Which of these 9 point defects in crystals that contain selenium has a change in volume per atom of 0.58 %, within 0.09 %? We calculate the change in volume per atom one candidate at a time with rev-vdW-DF2 in VASP 6.6.1. Here is the distance to the site's neighbours of every candidate, as found in earlier calculations.

| candidate | crystal structure | defect | mean distance to neighbours (Å) |
|---|---|---|---|
| PtSn2Se2S4 | P-3m1 | P-doped, cell of 36 atoms | 2.6008 |
| NbMoTeSe3 | P3m1 | Fe-doped, cell of 24 atoms | 2.5525 |
| ZrHfSe4 | P-3m1 | Mo-doped, +1.5% biaxial strain in the (0001) plane, cell of 24 atoms | 2.6175 |
| SiSe2 | Ibam | As-doped, cell of 36 atoms | 2.3701 |
| WMoTe3Se | P-3m1 | Bi-doped, cell of 36 atoms | 2.8835 |
| Mo4Te3Se4S | P3m1 | In-doped, cell of 36 atoms | 2.8563 |
| Ga8Se5S3 | P3m1 | 4.17% Si | 2.3937 |
| GeSb2Se4 | R3m | In-doped, cell of 28 atoms | 2.7461 |
| W3MoTe4Se4 | Pm | 12.5% Br | 2.6043 |

Earlier results for point defects in crystals that contain selenium show that those with a larger distance to the site's neighbours mostly have a larger change in volume per atom. We use this to guide the choice.

1. We began with Mo-doped ZrHfSe4, whose change in volume per atom comes out at -0.87 %.
2. That is too low, so we moved to a crystal with a larger distance to the site's neighbours: In-doped Mo4Te3Se4S, at 2.8563 Å. It gives 1.83 %.
3. The straight line through the last two results reaches the target at a distance to the site's neighbours of about 2.7457 Å, so In-doped GeSb2Se4, with 2.7461 Å, is next. It comes out at 0.63 %.

So this is the crystal we were looking for, and the search ends after three runs.